### Matching a target effective electron mass within crystals of space group C2

Aim: among 15 crystals of space group C2, find one with an effective electron mass of 2.18 mₑ, within 0.07 mₑ. Candidates are calculated one by one with r2SCAN in the unnamed plane-wave code. Earlier calculations already provide the minimum direct gaps of the candidates, shown here:

```
candidate     minimum direct gap (eV)
Sn2CO6                           2.43
Ge4Se7S                          2.32
Li2TaNbO6                        4.32
Sn4Se7S                          1.75
YSc4InN6                         1.84
ZnCu2SiSe2S2                     1.24
ZnAu2SiSe2S2                     1.22
Cd6TeS5                          1.29
Zr4Se7S                          1.91
ScAlSi2O7                        5.26
Cd3Cu2Sn3O8                      0.95
ZnAg2SiSe2S2                     1.38
Cs2Ag2SiGeO6                     2.07
Li4ZrCO6                         5.00
CdSi2SnO7                        3.82
```

Since a larger minimum direct gap has mostly meant a larger effective electron mass for crystals of space group C2 in earlier results, the next candidate is picked by its minimum direct gap.

1. First up is ZnAu2SiSe2S2, at 0.23 mₑ.
2. To go up, the next choice is ScAlSi2O7, whose minimum direct gap of 5.26 eV is larger. It gives 2.16 mₑ.

This crystal fits the target, so the search stops here.